## Search among barium vacancies for a given defect formation energy

Of 13 barium vacancies, one is sought whose defect formation energy comes to 8.5 eV, within 0.3 eV. Each candidate is calculated in turn with MACE-MPA-0 in MACE 0.3.16.

The outward shift of the neighbours of each candidate is known from earlier calculations and is listed below.

```
candidate   crystal structure                                       defect  mean outward shift of neighbours (Å)
BaPdF4                 I4/mcm                 Ba vacancy, cell of 23 atoms                                  0.22
Ba2SrHf3O9               Cmmm                 Ba vacancy, cell of 29 atoms                                  0.12
BaZnSnSb2              Cmc2_1                 Ba vacancy, cell of 29 atoms                                 -0.04
Ba2MgReO6               Fm-3m                 Ba vacancy, cell of 29 atoms                                  0.04
BaCd2P2                 P-3m1                 Ba vacancy, cell of 29 atoms                                  0.06
Ba3ZrHf2O9             P4/mmm   Ba vacancy (site 1 of 2), cell of 29 atoms                                  0.07
Ba3HfNb2O9             P4/mmm   Ba vacancy (site 2 of 2), cell of 29 atoms                                  0.03
Ba2ZrNbO6              P4/mmm                 Ba vacancy, cell of 29 atoms                                  0.08
Ba5Al5Pb                P-6m2  Ba vacancy (14-fold site), cell of 32 atoms                                 -0.10
BaSr3                   Fm-3m                 Ba vacancy, cell of 31 atoms                                 -0.16
BaCl2                    Pnma                 Ba vacancy, cell of 23 atoms                                 -0.02
Ba3P4                    Fdd2   Ba vacancy (site 2 of 2), cell of 27 atoms                                  0.03
Ba3Zr2O7               I4/mmm   Ba vacancy (9-fold site), cell of 23 atoms                                  0.07
```

Earlier results for barium vacancies show that those with a larger outward shift of the neighbours mostly have a higher defect formation energy. This guides the choice among the candidates. The search starts with the Ba vacancy in Ba5Al5Pb, which gives 1.5 eV. The result is too low. A crystal with a larger outward shift of the neighbours follows, the Ba vacancy in Ba2ZrNbO6 at 0.08 Å, and gives 2.4 eV. Too low, so the search moves to a larger outward shift of the neighbours. The choice is the Ba vacancy in BaPdF4, with 0.22 Å, which gives 9.6 eV. To lower the result, a crystal with a smaller outward shift of the neighbours is taken: the Ba vacancy in Ba2SrHf3O9 (0.12 Å). Its result is 7.6 eV. The search ends without a match. From the results so far and the rule that guided the search, the wanted crystal should have an outward shift of the neighbours between 0.12 Å and 0.22 Å, yet no untried candidate falls in that range. The closest result was 7.6 eV, for the Ba vacancy in Ba2SrHf3O9.